This page records a search among 16 crystals of three elements for a mean nearest-neighbour distance of 2.3508 Å (tolerance 0.0400 Å). Each candidate was calculated individually with PBEsol as implemented in GPAW 26.7.0.

The table below lists the mean atomic mass of each candidate, which is already known.

| candidate | structure | mean atomic mass (u) |
|---|---|---|
| Hf4CN3 | I4/mmm | 96 |
| CdSnSe2 | P4/mmm | 97 |
| WMoO5 | I4mm | 51 |
| NbMoN2 | I4_1/amd | 54 |
| BaAl2Te4 | I422 | 100 |
| K2NaP | P6_3mc | 33 |
| CoNiRu2 | P-6m2 | 80 |
| KScO2 | R-3m | 29 |
| Cu3SbS4 | I-42m | 55 |
| VSi3C4 | P3m1 | 23 |
| InMo3Se3 | P6_3/m | 91 |
| Cu2AuSn3 | P-3m1 | 113 |
| TiVBe4 | F-43m | 22 |
| ZnPdPb2 | Pmm2 | 147 |
| Ti3NbCo8 | R3m | 59 |
| Ga4Ni3Pt | Cmmm | 81 |

Within crystals of three elements, the mean atomic mass and the mean nearest-neighbour distance have mostly risen together in earlier results, those with a higher mean atomic mass having a larger mean nearest-neighbour distance. The next candidate is chosen accordingly.

For K2NaP, the first candidate, the calculated mean nearest-neighbour distance is 3.0211 Å.

As the result exceeds the target, the search moves to a lower mean atomic mass. The next candidate, TiVBe4 (22 u), yields 2.3379 Å.

Since the value is within the tolerance, this crystal is identified as the one sought, and no further candidates need to be examined.